Among 12 crystals that contain germanium, we looked for a minimum direct gap of 4.2 eV to within 0.2 eV, calculating one candidate at a time with revPBE in Quantum ESPRESSO. Before these calculations, all structures had already been relaxed with PBE. The candidates and their already known mean atomic masses were as follows.

```
candidate,mean atomic mass (u)
Na2In2GeS6 (Cc),49.1
SiGeO4 (C2),27.5
Ga2SiGeO7 (Cm),32.0
Y2SiGeO7 (Cm),35.5
K4Na4SiGe3As8 (C2),54.7
La2SiGeO7 (Cm),44.6
GeO2 (P3_121),34.9
Ru4Si3Ge (R3),70.1
Si3Ge3N8 (P-6),29.6
SiGe2 (I-4m2),57.8
Si4GeSn (P3m1),50.6
SiGe (P3m1),50.4
```

Earlier results had shown that, for crystals that contain germanium, the mean atomic mass and minimum direct gap mostly move in opposite directions, a higher mean atomic mass going with a smaller minimum direct gap. This informed the choice.

1. We started with Ga2SiGeO7, which gave 2.6 eV.
2. Since the result was too low, we chose SiGeO4, with a lower mean atomic mass (27.5 u). Its result was 4.2 eV.

With 4.2 eV, SiGeO4 met the target of 4.2 eV. The search took two runs.